At which strain along [010] under uniaxial stress does SnSeS (Cc) reach a minimum direct gap of 1.66 eV, within 0.01 eV? I worked this out with PBE calculations in GPAW 26.7.0. Before these calculations, I relaxed the structures with r2SCAN. The setup allows runs at -1.6, -0.8, 0, +0.8 and +1.6 %, but not at any other setting.

First I tried 0 % and got 1.64 eV. Since the value was too low and a single run gives no direction, I tried +0.8 % next and got 1.66 eV. That was close enough, so the search ended after two runs.